**Target volume per atom of Pt3Sn (Cu3Au type): determination of the pressure**

Calculations with PBE in GPAW determine the pressure at which the volume per atom of Pt3Sn (Cu3Au type) comes to 16.37 Å³, within 0.02 Å³. The choice of setting is restricted to 0, 2, 4 and 6 GPa.

At 0 GPa, the first result is 16.70 Å³.

With the value too high and given that pressure lowers the volume per atom, the next run uses 4 GPa. It gives 16.38 Å³. The result is within the tolerance, so the search stops here, after two runs.